## SiGe3C (R3m): mean nearest-neighbour distance against strain along [0001] under uniaxial stress

Target: a mean nearest-neighbour distance of 2.1680 Å for SiGe3C (R3m), within 0.0007 Å. The strain along [0001] under uniaxial stress is varied in PET-OMat-S runs with UPET. We can run at -3, -2, -1 and 0 % only.

A first run at −2 % yields 2.1731 Å.

The current result is too high. This points to −3 %, because stretching a crystal usually moves its atoms apart, and the run at −3 % gives 2.1684 Å. That is close enough to the target of 2.1680 Å, and the search stops after two runs.